Calculations with LDA in GPAW 26.7.0 are used to find the biaxial strain in its plane at which the film height of HfPtTe2Se2 (single layer) comes to 3.419 Å, within 0.006 Å. The available runs cover -1.5, -0.75, 0, +0.75 and +1.5 % and nothing in between.

The first run, at +1.5 %, gives 3.382 Å. With the first run at an extreme setting already falling short, the search can move in one direction only. It continues with 0 % and obtains 3.437 Å. A linear estimate based on the last two runs lands at about +0.49 %, so the next run uses +0.75 %, the nearest available setting. It gives 3.409 Å. None of the settings works. The target of 3.419 Å lies between the values from 0 % and +0.75 %, adjacent settings that both fall outside the tolerance. Of these, +0.75 % is closer, with 3.409 Å. Interpolating linearly, the target corresponds to about +0.48 %.